### Locating a given ionisation energy among films that contain tin

The aim is to identify, among 11 films that contain tin, a crystal whose ionisation energy is 4.88 eV to within 0.10 eV. Candidates are calculated one after another with PBE using VASP. The table below lists, for each candidate, the band gap obtained in earlier calculations.

```
candidate,crystal structure,film,band gap (eV)
Rb2SnF6(10-10),P-3m1,5.4 Å,5.197
SnPb2S3(110),I4/mmm,11.9 Å,1.161
ZnSnSb2(110),I-42d,4.5 Å,0.538
GeSn(0001),R-3m,"21.5 Å, H-capped",0.000
CaMg2Sn2S5(100),I4/mmm,4.0 Å,2.151
RbTlSnF6(11-20),P3m1,12.4 Å,4.852
SnSiO4(100),P-42_1m,11.3 Å,1.891
Ge4SnTe4S(11-20),R3m,6.3 Å,0.669
Sn2Sb2Se5(010),Cm,11.8 Å,0.937
HgSnPN(11-20),P3m1,7.9 Å,0.639
SnSe2(110),I-42d,22.3 Å,1.070
```

In earlier results for films that contain tin, the ionisation energy was mostly higher when the band gap was larger. This tendency is used to select among the candidates. For SnSiO4(100), the first crystal calculated, the ionisation energy is 7.42 eV. The value is above the target. Next comes a crystal with a smaller band gap: GeSn(0001), at 0.000 eV. Its result is 4.62 eV. The straight line through the two most recent results reaches the target at a band gap of about 0.176 eV. ZnSnSb2(110), whose band gap of 0.538 eV is nearest, yields 4.80 eV. As the result falls within the tolerance, this crystal is the one the search was for.